# Tuning the volume per atom of Zn3CdTeSeS2 (Cm) by biaxial strain in the (001) plane

Using VASP with PBEsol, I looked for the biaxial strain in the (001) plane at which the volume per atom of Zn3CdTeSeS2 (Cm) came to 23.691 Å³, allowing a deviation of 0.020 Å³. I was limited to runs at 0, +0.5, +1 and +1.5 %, so no intermediate settings were tried.

The first run, at 0 %, gave 23.436 Å³.

Since stretching a crystal usually gives it more volume and the current value was too low, the next run went to +1 %. That run gave 23.692 Å³.

That was within the tolerance of the target, so the search stopped there.

Between the runs, an interpolation put the exact value of 23.691 Å³ at around +0.996 %.